We wish to determine the strain along [0001] under uniaxial stress for which GaIn3O6 (R3) has a volume per atom of 12.346 Å³, allowing a tolerance of 0.020 Å³. Each trial is a calculation with PBE, carried out in VASP. Runs may be carried out at -2.4, -1.2, 0, +1.2 and +2.4 %, and at no other settings.

At +1.2 %, the initial run gives 12.487 Å³. As the value found so far is too high and stretching a crystal usually gives it more volume, the search continues with 0 %. The result at this setting is 12.410 Å³. From a linear estimate based on the last two runs, the target should be reached at about -1.0 %. The run at -1.2 %, the nearest possible setting, gives 12.332 Å³. This lies within the tolerance of the target, and the search ends here after three runs.